Aim: find among 17 crystals that contain tin one whose volume per atom is 13.9 Å³, within 0.6 Å³. Candidates are run one by one with MACE-MPA-0 in MACE.

For guidance, the known mean atomic mass of each candidate:

\begin{tabular}{lrr}
\hline
candidate & structure & mean atomic mass (u) \\
\hline
SrTi2SnSe6 & P4/mmm & 78 \\
NiSn2 & P-3m1 & 99 \\
TaFeSn2O6 & Fm-3m & 57 \\
CaLi4HgSn2 & R-3m & 63 \\
BaSrHfSnO6 & I-4 & 62 \\
MgSn3S4 & R-3m & 64 \\
InPd2Sn & P4/mmm & 112 \\
HfSnO4 & P2\_1/m & 60 \\
Ge2SnPb2C & I-4m2 & 115 \\
ZnSnO3 & Pca2\_1 & 46 \\
HfAl2SnO6 & R3 & 45 \\
CdCuAgSnSe4 & I-4 & 90 \\
ScSi4Sn3 & Pm-3m & 64 \\
CoCuAgSn & F-43m & 87 \\
MgCu2SnS4 & P-3m1 & 50 \\
FeCu2SnS4 & I-42m & 54 \\
VFe2Sn & Ama2 & 70 \\
\hline
\end{tabular}

Among crystals that contain tin, a higher mean atomic mass has mostly gone with a larger volume per atom in earlier results. The search uses this as a guide.

A first run on NiSn2 returns a volume per atom of 21.1 Å³.

Above target, hence a candidate with a lower mean atomic mass: VFe2Sn, with 70 u, giving 14.3 Å³.

That is the one. Two runs in all.